We search for the biaxial strain in the (001) plane that sets the density of In6AsP5 (C222) to 4.758 g/cm³ within 0.006 g/cm³. Each run uses PBE in the unnamed plane-wave code. Calculations are available only at -2.4, -1.6, -0.8 and 0 %.

We begin with 0 %, which gives 4.718 g/cm³. The current result is too low. It is known that stretching a crystal usually lowers its density. This points to −0.8 %, which yields 4.755 g/cm³. This is within the tolerance, so no further run is needed.